# Finding the pressure that gives SiO2 (rutile) a set volume per atom

For SiO2 (rutile), the pressure that gives a volume per atom of 7.45 Å³, within 0.01 Å³, is sought with non-SCC DFTB calculations in DFTB+. Available settings for runs: 0, 2, 4 and 8 GPa, and none in between.

The first run, at 0 GPa, gives 7.48 Å³. The value so far is too high. Since pressure lowers the volume per atom, the next run uses 2 GPa, which gives 7.45 Å³. That is close enough to 7.45 Å³, within tolerance, so no further run is made.